## Finding the biaxial strain in the (010) plane that gives Si3Ge3N8 (C2) a chosen minimum direct gap

We want the biaxial strain in the (010) plane at which Si3Ge3N8 (C2) has a minimum direct gap of 2.704 eV. A deviation of up to 0.020 eV is acceptable. The calculations use PBE in VASP. Only the settings -2.4, -1.2, 0, +1.2 and +2.4 % are open to us.

At 0 %, the first run yields 2.842 eV. We are above the target. To learn the direction, a second run is needed. At −1.2 % it gives 2.947 eV. A straight line through the last two runs reaches the target at about +1.6 %. The nearest available setting is +1.2 %. It gives 2.706 eV. The result is close enough to 2.704 eV. The search is complete after three runs.